Lattice parameter a of CrBr2 (C2/m) as a function of pressure

The question is at which pressure the lattice parameter a of CrBr2 (C2/m) comes to 7.188 Å to within 0.040 Å. It is answered by calculations with rVV10 in the unnamed code. No setting other than 0, 1.5, 3 and 6 GPa can be used in the runs.

An initial run at 0 GPa returns 7.271 Å. The current result is too high. It is known that pressure usually shortens the lattice parameters, so the search moves to 3 GPa, where the value is 6.926 Å. Since the target falls between the values at 0 GPa and 3 GPa, 1.5 GPa is chosen next and yields 7.069 Å. The search ends without a match. Settings 0 GPa and 1.5 GPa are adjacent, and their results bracket the target of 7.188 Å, yet both fall outside the tolerance. The closest is 0 GPa, giving 7.271 Å. Linear interpolation between them places the target at about 0.6 GPa.